Task: find the strain along [1-100] under uniaxial stress at which Si2GeSn (P3m1) has a maximum zone-centre phonon frequency without LO shift of 434 cm⁻¹ ± 1 cm⁻¹, using PBEsol in the unnamed plane-wave code. No setting other than -2.25, -1.5, -0.75 and 0 % can be run.

Starting point: 0 %, giving 430 cm⁻¹. Since the first run, at an extreme setting, came out too low, the search can only move in one direction. -0.75 % is next and yields 434 cm⁻¹. That meets the target 434 cm⁻¹ within the tolerance. Search complete after two runs.